The mean nearest-neighbour distance of Mg3ZnO4 (I4/mmm) should come to 2.046 Å, within 0.002 Å. Calculations in UPET 0.3.1 with PET-OMAD-S+D3(BJ) show at which biaxial strain in the (001) plane this happens. Runs are possible only at 0, +1.2, +2.4 and +3.6 %.

The first try uses 0 % and yields 2.086 Å. The opening run takes an extreme setting. Its value comes out too high, so only the settings on one side stay in play. Next is +1.2 %, which gives 2.076 Å. The result moves closer but still misses the target. A run further on, at +2.4 %, gives 2.060 Å. By a straight line through the two latest runs, the target falls at about +3.5 %. The closest setting, +3.6 %, yields 2.046 Å. The result is close enough to the target of 2.046 Å. The search stops here.